For CaAl2 (cubic Laves), the pressure is sought at which the lattice parameter a equals 7.8822 Å to within 0.0040 Å. The lattice parameter a is calculated with vdW-DF-cx using SIESTA. Only the settings 0, 0.5, 1, 1.5 and 2 GPa were available for the calculations.

The first run, at 0 GPa, gave 7.9675 Å.
It is known that pressure usually shortens the lattice parameters. As the present value is too high, the search moved to 0.5 GPa, which gave 7.9449 Å.
A straight line through the last two runs reaches the target at about 1.89 GPa. The nearest available setting, 2 GPa, gave 7.8839 Å.
The result agrees with the target of 7.8822 Å within the tolerance, so no further runs are needed. The search took three runs.